**Adjustment of biaxial strain in the (0001) plane to set the Fermi velocity of NiTe (NiAs type)**

Problem: find the biaxial strain in the (0001) plane at which the Fermi velocity of NiTe (NiAs type) reaches 4.90 ×10⁵ m/s within 0.01 ×10⁵ m/s. The Fermi velocity is calculated with PBEsol in the unnamed code. Only the settings -0.5, 0, +0.5 and +1 % can be computed.

At 0 % the calculation yields 4.93 ×10⁵ m/s. Since the result lies above the target and one run fixes no direction, a further run is made at +1 %. It yields 4.87 ×10⁵ m/s.

A straight line through the last two runs reaches the target at about +0.50 %. The nearest available setting is +0.5 %, which gives 4.90 ×10⁵ m/s. The result, 4.90 ×10⁵ m/s at +0.5 %, lies within the tolerance. The search ends after three runs.